This section searches 12 crystals that contain nickel for a density of states near the Fermi level of 0.928 states/eV per atom, with a tolerance of 0.040 states/eV per atom. We compute the density of states near the Fermi level of one candidate after another with AM05 in SIESTA 5.4.2.

The starting point is the mean nearest-neighbour distance of each candidate, which earlier calculations supply as follows.

```
candidate	mean nearest-neighbour distance (Å)
CaCoNiAs2 (I-4m2)	2.49
Ni2Pt (P-3m1)	2.48
ScNi2 (cubic Laves)	2.54
LaNi2Ge2 (I4/mmm)	2.54
CaCoNiBi2 (I-4m2)	2.74
NiSi (Pnma)	2.27
TiNi (WC type)	2.56
Ti3NiS6 (R-3)	2.36
CaCoNiP2 (I-4m2)	2.38
CaCoNiSb2 (I-4m2)	2.65
NiSb (NiAs type)	2.57
Al2Ni2CuAg (Amm2)	2.42
```

Among crystals that contain nickel, a larger mean nearest-neighbour distance mostly goes with a higher density of states near the Fermi level, as earlier results show. The search uses this relation to choose its candidates.

The first candidate is ScNi2, and its density of states near the Fermi level comes out as 0.707 states/eV per atom. Too low a value calls for a larger mean nearest-neighbour distance. With 2.65 Å, CaCoNiSb2 fits, and its calculation yields 0.852 states/eV per atom. A straight line through the last two results puts the target at a mean nearest-neighbour distance of about 2.71 Å. Among the remaining candidates, CaCoNiBi2 comes nearest (2.74 Å), and it gives 0.933 states/eV per atom. This crystal matches the target 0.928 states/eV per atom and ends the search after three runs.